A target elastic constant C33 among crystals that contain strontium

Among 12 crystals that contain strontium, one with an elastic constant C33 of 34.48 GPa is sought, within 7.00 GPa. The candidates are calculated one by one with PBE in VASP.

Earlier calculations give the mean nearest-neighbour distance for every candidate. They are listed here.

| candidate | mean nearest-neighbour distance (Å) |
|---|---|
| KSrBr3 (P4/mbm) | 3.13 |
| SrMg2Sb2 (P-3m1) | 2.99 |
| SrC2 (I4/mmm) | 1.77 |
| SrCuN (P6_3/mmc) | 2.40 |
| Sr4As2O (I4/mmm) | 2.76 |
| Sr3CaPtO6 (R-3c) | 2.23 |
| SrMgS2 (R-3m) | 2.77 |
| SrCaNCl (R3m) | 2.65 |
| SrLi2MgP2O8 (P-3) | 1.74 |
| SrTiAl2O6 (P4/mmm) | 1.98 |
| SrGa2Pd2 (I4/mmm) | 2.72 |
| KSrI3 (P4/mbm) | 3.37 |

The choice of candidate relies on earlier results for crystals that contain strontium. In those results, the elastic constant C33 is mostly lower where the mean nearest-neighbour distance is larger.

The search starts with SrGa2Pd2. The result is 77.40 GPa. This is too high. So a crystal with a larger mean nearest-neighbour distance is next: SrMg2Sb2, with 2.99 Å. It gives 65.02 GPa. The value is too high. The next crystal, KSrBr3, has a larger mean nearest-neighbour distance of 3.13 Å. The result is 47.51 GPa. The linear estimate for the mean nearest-neighbour distance is about 3.23 Å. Of the remaining crystals, KSrI3 is closest, at 3.37 Å. The value is 36.44 GPa. The search is complete after four runs. This crystal meets the target.